The task is to find out at which share of Se replaced by S the density of PbSe (rock salt) equals 8.34 g/cm³, within 0.03 g/cm³, using calculations with LDA in GPAW. We can only run the calculations at the following settings: 0, 25, 50, 75 and 100 %. Values in between are not available.

The calculation at 100 % comes first and gives 7.99 g/cm³.

Here is what we know so far: the first run used the end of the range, and its value is too low. The remaining settings all lie on one side of it. Trying 75 % next, we get 8.18 g/cm³.

If we draw a straight line through the last two results, it hits the target at about 54 %. We run the nearest available setting, 50 %, and get 8.34 g/cm³.

That is close enough to the target of 8.34 g/cm³, so the search stops here after three runs.